For a set of 15 crystals that contain caesium, the task is to find one with a band gap of 12.847 eV, within 0.300 eV. Candidates are calculated one by one with GLLB-SC in GPAW 26.7.0. Before these calculations, the structures were relaxed with a different method, PBEsol. For every candidate, the mean atomic mass is known beforehand, as shown below.

```
candidate          structure  mean atomic mass (u)
Cs2InAgCl6             Fm-3m                    70
CsAuO2                  Cmcm                    90
CsCu2I3                 Cmcm                   107
Cs2CuBiCl6             Fm-3m                    75
Cs2NaYBr6              Fm-3m                    86
CsAlO2                 Fd-3m                    48
Cs2SnCl6               Fm-3m                    66
CsTlP2S6                Imm2                    59
Cs2AgSbF6              Fm-3m                    61
Cs2AgBiCl6             Fm-3m                    80
CsKAgBiBr6             F-43m                    97
CsCaF3      cubic perovskite                    46
CsCl               CsCl type                    84
CsSnBr3     cubic perovskite                    98
CsNaPb2Br6            P4/mmm                   105
```

Among crystals that contain caesium, a higher mean atomic mass has mostly come with a smaller band gap in earlier results. The search used this to decide which candidate to try.

Cs2AgBiCl6 is calculated first, with a result of 3.143 eV. Because this is too low, we move to a lower mean atomic mass and calculate CsCaF3, whose mean atomic mass is 46 u. This gives 12.816 eV. This crystal is therefore the one the search was looking for.